Finding a chosen Fermi velocity among crystals that contain hafnium

The target is a Fermi velocity of 2.667 ×10⁵ m/s, within 0.100 ×10⁵ m/s. There are 11 crystals that contain hafnium to choose from. Candidates are calculated one by one, using LDA (VWN) in FLEUR MaX-R8.1. The geometries were not relaxed in this step. They had been relaxed with PBE before.

The table lists the mean atomic mass of each candidate. These values are already known.

| candidate | mean atomic mass (u) |
|---|---|
| HfTi (Cmmm) | 113 |
| HfVGe2 (R-3m) | 94 |
| YHf2V (Pmm2) | 124 |
| ScHf (Cmmm) | 112 |
| HfCrN2 (P4/mmm) | 65 |
| HfMoP2 (Imm2) | 84 |
| ZrHf (Cmmm) | 135 |
| HfNbGe2 (R-3m) | 104 |
| YHf2Ta (Pmm2) | 157 |
| HfTiSi2 (Cmmm) | 71 |
| HfNbCN (P4/mmm) | 74 |

Among crystals that contain hafnium, a higher mean atomic mass mostly goes with a lower Fermi velocity. Earlier results show this. We use it to pick the next candidate. Start with HfNbGe2. The calculation gives 3.917 ×10⁵ m/s. Too high. The next candidate needs a higher mean atomic mass. That is ZrHf, at 135 u. Its result is 3.547 ×10⁵ m/s. This lies above the target. A higher mean atomic mass should help. YHf2Ta is taken next, with a mean atomic mass of 157 u. The result is 2.646 ×10⁵ m/s. This crystal meets the target of 2.667 ×10⁵ m/s. The search is complete.